**The ionisation energy as a selection criterion for films with (100) faces**

Out of 11 films with (100) faces we seek one whose ionisation energy is 6.248 eV to within 0.060 eV, computing the ionisation energy for one candidate at a time with LDA in GPAW 26.7.0. All calculations start from structures that were relaxed earlier with r2SCAN. Before the search starts, the band gap of the candidates is already available from earlier calculations. The values are collected here.

```
candidate,crystal structure,film,band gap (eV)
Li2InSbSe4(100),I-4m2,5.6 Å,0.79
AlGa2P3(100),C2,11.6 Å,1.13
GeO2(100),rutile,8.9 Å,2.18
LiC(100),Immm,10.9 Å,3.12
Ga3Sb2P(100),Imm2,8.3 Å,0.81
Sr2ZrTiO6(100),I4/m,11.2 Å,2.85
TlS(100),I4/mcm,11.5 Å,0.94
ZrSO(100),P4/nmm,9.0 Å,1.57
SiGe2(100),C2/m,"11.9 Å, H-capped",1.00
BPS4(100),I-4,7.9 Å,1.93
CdHg4S5(100),Imm2,8.3 Å,0.82
```

Earlier results for films with (100) faces show that those with a larger band gap mostly have a higher ionisation energy. This guides the choice of the next candidate. We start with GeO2(100). Its ionisation energy comes out as 8.646 eV. The value is too high. We move to a smaller band gap and take Li2InSbSe4(100) (0.79 eV), which gives 5.118 eV. A linear estimate from the last two results places the target near a band gap of 1.24 eV. The closest remaining candidate is AlGa2P3(100), with 1.13 eV, which yields 5.609 eV. The straight line through the two latest results reaches the target at a band gap near 1.57 eV, so ZrSO(100), at 1.57 eV the nearest remaining choice, is calculated next. It gives 6.245 eV. That is within the tolerance, so this is the crystal the search was meant to find.